For SiC (R3m), the strain along [1-100] under uniaxial stress is sought at which the volume per atom comes to 10.27 Å³ (within 0.01 Å³). Calculations with MEAM in LAMMPS 22 Jul 2025 were used for this. Runs can only be performed at the following settings: -1.6, -0.8, 0, +0.8 and +1.6 %.

At 0 %, a value of 10.35 Å³ is obtained.

The value so far is too high. Since stretching a crystal usually gives it more volume, the next run uses -0.8 %, which gives 10.31 Å³.

A linear estimate from the last two runs puts the target at about -1.60 %. The closest setting available, -1.6 %, was used and gives 10.27 Å³.

That lies within the tolerance, and no further runs were needed.